We want to find the biaxial strain in the (001) plane at which GaAlAs2 (Cm) has a band gap of 1.080 eV, within 0.010 eV. The runs are done with r2SCAN, using VASP. It is worth stating the constraint explicitly: the only settings available for runs are -1, 0, +1 and +2 %.

The first run, at 0 %, gives 1.329 eV. That is too high, and from one run we cannot tell which way to go. So we try +1 % as well, which gives 1.215 eV. If we draw a straight line through the last two points, it meets the target near +2.2 %. We take +2 %, the closest setting we have, and obtain 1.079 eV. With this the target of 1.080 eV is reached within the tolerance, and the search ends after three runs.